This entry determines the shear strain between [001] and [010] at which the mean nearest-neighbour distance of GaAl3As4 (Cm) reaches 2.454 Å, within 0.001 Å, using PET-MAD-S 1.6 calculations in UPET. Of all possible settings, only 0, +1.5, +3 and +4.5 % are covered by calculations.

The first run, at 0 %, gives 2.456 Å. Too high a value at the very first setting, which lies at one end of the range, leaves settings on one side only. Of these, +1.5 % is tried next and gives 2.453 Å. Here the result is close enough to 2.454 Å to fall within the tolerance, which ends the search.